Search over 10 crystals of three elements. Target electronic permittivity: 2.568 within 0.100. Each candidate is a separate LDA calculation in VASP. The input structures had been relaxed with PBEsol first.

Earlier calculations give the band gap for every candidate. These values are listed here.

| candidate | structure | band gap (eV) |
|---|---|---|
| TaSbO5 | Amm2 | 1.17 |
| Li8TeS3 | Pm-3m | 2.33 |
| AlBN2 | P3m1 | 4.04 |
| CaMgF4 | P4/mmm | 6.09 |
| K2BrCl | P4/mmm | 4.38 |
| Cs4Br3Cl | Im-3m | 4.37 |
| Rb4Br3Cl | Im-3m | 3.98 |
| Cs2PdF6 | Fm-3m | 2.14 |
| Al5As4P | Imm2 | 1.31 |
| K4Br3Cl | Pm-3m | 4.24 |

Earlier results for crystals of three elements show a trend. Those with a larger band gap mostly have a lower electronic permittivity. This guides the choice of the next candidate.

AlBN2 is calculated first. It gives 4.874. The value is too high, so the search moves to a larger band gap. CaMgF4 has 6.09 eV, and its result is 2.259. The value is too low, so the search moves to a smaller band gap. Cs4Br3Cl has 4.37 eV, and its result is 3.166. Too high. So the next pick has a larger band gap. K2BrCl, with 4.38 eV, gives 2.538. This crystal fits. The search is complete after four runs.